### Identification of a crystal with a given density among crystals that contain oxygen

Among 9 crystals that contain oxygen, we seek a crystal whose density equals 5.79 g/cm³ to within 0.04 g/cm³. Candidates are calculated one after the other with r2SCAN, using the unnamed code. The following table lists the candidates together with the mean atomic mass of each, already known.

| candidate | mean atomic mass (u) |
|---|---|
| KBi4IO6 (P6/mmm) | 91 |
| CuO (wurtzite) | 40 |
| GaInO3 (R3m) | 47 |
| Ba2NaReO6 (Fm-3m) | 58 |
| ZrHfNbVO8 (I-4) | 45 |
| NbRuO4 (Cmmm) | 43 |
| Mg2BiSb3O12 (Cmm2) | 45 |
| AlInO3 (P6_3/mmc) | 38 |
| CrMoO6 (Cmmm) | 30 |

For crystals that contain oxygen, previous calculations indicate that the density is mostly higher where the mean atomic mass is higher. The candidates are selected on this basis. For ZrHfNbVO8, the first candidate, the calculation gives 6.94 g/cm³. Too high a result calls for a lower mean atomic mass. The candidate CrMoO6, at 30 u, gives 3.69 g/cm³. A linear estimate from the last two results puts the target near a mean atomic mass of 40 u. The closest remaining candidate is CuO, with 40 u, which yields 5.96 g/cm³. The last two results, connected by a straight line, point to a mean atomic mass of about 39 u. The next candidate is therefore AlInO3, whose mean atomic mass of 38 u is closest. Its result is 5.80 g/cm³. The crystal sought has thereby been found, after four runs in total.